## Matching a wanted bulk modulus within a set of crystals of space group Imm2 that contain phosphorus

Among 13 crystals of space group Imm2 that contain phosphorus, we look for one with a bulk modulus of 199.45 GPa, to within 6.00 GPa. Each candidate is calculated in turn with PET-OMat-S, using UPET. Before choosing, we list the formation energy of each candidate, which earlier calculations have already provided.

\begin{tabular}{lr}
\hline
candidate & formation energy (eV/atom) \\
\hline
AlGaInP3 & -0.41 \\
Al7Sb4P3 & -0.29 \\
Ta4Nb4PC7 & -0.21 \\
GaIn4P5 & -0.26 \\
Al3AsP2 & -0.58 \\
Ga2SbAsP2 & -0.09 \\
AlIn2As2P & -0.32 \\
AlGa2P3 & -0.49 \\
In7As2P5 & -0.23 \\
TaNbP2 & -0.95 \\
Al5Sb4P & -0.22 \\
GaIn4As3P2 & -0.25 \\
Al4In4Bi4AsP3 & -0.09 \\
\hline
\end{tabular}

For crystals of space group Imm2 that contain phosphorus, earlier results suggest that where the formation energy is higher, the bulk modulus is mostly lower. That points us toward the next candidate.

For Al3AsP2, the first candidate, the bulk modulus is 77.04 GPa. Too low. The next candidate, TaNbP2, has a lower formation energy of −0.95 eV/atom and gives 197.31 GPa. That matches the target of 199.45 GPa, so this crystal is the one sought.